# Screening films that contain phosphorus for a target electron affinity

This page tracks a search through 9 films that contain phosphorus for an electron affinity of 4.52 eV within 0.03 eV, with each candidate calculated separately in GPAW 26.7.0 at the LDA level. Structure relaxation was done separately with PBE before the calculations shown here.

From previous calculations we already know the band gap of each candidate. These values are listed here.

| candidate | crystal structure | film | band gap (eV) |
|---|---|---|---|
| GaP(10-10) | wurtzite | 6.7 Å | 1.5 |
| Si2P2O(010) | Cmc2_1 | 6.4 Å | 1.0 |
| GaIn2AsP2(100) | Imm2 | 4.2 Å | 1.8 |
| Mg2PBr(11-20) | R3m | 16.9 Å | 0.7 |
| Al2GaAs2P(100) | Imm2 | 8.0 Å | 1.2 |
| Al2Ga3As3P2(100) | Imm2 | 6.0 Å | 0.4 |
| ZnGeP2(110) | I-42d | 3.9 Å | 1.3 |
| GaInAsP(11-20) | P3m1 | 4.1 Å | 1.8 |
| In6BiSb3P2(11-20) | – | 7 Å, P at the surface | 0.4 |

The choice is guided by a pattern seen in earlier results for films that contain phosphorus: a larger band gap mostly comes with a smaller electron affinity. The search begins with Si2P2O(010), at 4.40 eV. Below target. A candidate with a smaller band gap is taken: Al2Ga3As3P2(100), band gap = 0.4 eV, giving 5.04 eV. That is too high, so a crystal with a larger band gap is next: Mg2PBr(11-20), whose band gap is 0.7 eV. It gives 4.56 eV. The search ends here without a match. Going by the results so far and the rule that guided the search, the crystal we are after should have a band gap between 0.7 eV and 1.0 eV, but none of the candidates we have not yet tried falls in that range. The closest result came from Mg2PBr(11-20), at 4.56 eV.